Screening crystals that contain oxygen by band gap

Using PBEsol in VASP, I calculated the band gap for one candidate at a time, to find which of 13 crystals that contain oxygen reaches 2.259 eV within 0.100 eV.

For each candidate, the formation energy has been calculated previously and is given in the following table.

| candidate | formation energy (eV/atom) |
|---|---|
| ScTaGe2O6 (P4/mmm) | −2.0844 |
| LiNi3AgSnO8 (R3m) | −1.0710 |
| ZnAl2O4 (spinel) | −2.7373 |
| YTaSiGeO8 (I-4m2) | −2.7695 |
| TiO2 (Pbca) | −3.1575 |
| Mg4Sb2O (I4/mmm) | −1.0213 |
| Ba2PdWO6 (Fm-3m) | −2.2511 |
| HfTaSiO6 (Imm2) | −2.6450 |
| SrHf2PbO6 (P4_2/mcm) | −3.0812 |
| NdFeAsO (P4/nmm) | −1.8189 |
| ZrSiN2O (Cm) | −1.8254 |
| ZrSeO (I-4m2) | −1.6666 |
| Mg2CuCl2O2 (I4/mmm) | −1.4912 |

Earlier results for crystals that contain oxygen show that those with a higher formation energy mostly have a smaller band gap. I used this to guide the choice of candidates.

Starting with ZrSeO, I obtained a band gap of 0.000 eV. The result being too low, the next candidate was HfTaSiO6, which has a lower formation energy (−2.6450 eV/atom). It gave 0.000 eV. As the value was too low, I moved to TiO2, whose formation energy of −3.1575 eV/atom is lower. It gave 2.319 eV. The search can stop here, as this crystal matches the target value, 2.259 eV.